Aim: to find the biaxial strain in the (100) plane at which the transverse speed of sound of B2AsN (P-4m2) reaches 5.94 km/s, within 0.01 km/s. Method: PBEsol calculations in Quantum ESPRESSO. The available settings are limited to -1, 0, +1 and +2 %, and each run uses one of these.

Starting at +2 %, the calculation yields 5.82 km/s.

Since the result at the extreme setting was already too low, the search continues on the one remaining side with +1 %, which gives 5.93 km/s. With 5.93 km/s, the run at +1 % satisfies the target, so the search stops here after two runs.